From a pool of 14 crystals that contain tin, one candidate at a time is calculated with LDA in CP2K 2026.2, with the goal of finding a maximum zone-centre phonon frequency without LO shift of 209 cm⁻¹ to within 20 cm⁻¹.

For each candidate, the mean nearest-neighbour distance is already available from earlier calculations and is reported below.

```
candidate              mean nearest-neighbour distance (Å)
Si2Sn (I-4m2)                                         2.46
CuSnS2 (P4mm)                                         2.40
CdSnSeS (R3m)                                         2.78
SnSb2Te2Se2 (R-3m)                                    2.94
Sn3Se4S2 (Cm)                                         2.63
GeSn (zinc blende)                                    2.61
Si5GeSn2 (Cmm2)                                       2.42
ZnSnO2 (I4mm)                                         2.07
TiSnSe4 (P3m1)                                        2.61
ZrNiSn (half-Heusler)                                 2.60
Si5Sn (Cmc2_1)                                        2.36
Zn2Sn3O5 (I4/mmm)                                     2.06
ZnNiSn2 (P-3m1)                                       2.52
LaSn3 (Cu3Au type)                                    3.33
```

In the case of crystals that contain tin, earlier work shows that a larger mean nearest-neighbour distance is largely associated with a lower maximum zone-centre phonon frequency without LO shift, and the search is steered accordingly.

The search starts with Si5Sn, yielding 512 cm⁻¹. The result is above the target, so SnSb2Te2Se2, with a larger mean nearest-neighbour distance of 2.94 Å, is calculated next and gives 166 cm⁻¹. Joining the two most recent results with a straight line indicates a mean nearest-neighbour distance of roughly 2.87 Å. CdSnSeS, at 2.78 Å, is the closest remaining choice and returns 195 cm⁻¹. This crystal thus satisfies the target, and the search ends after three runs in total.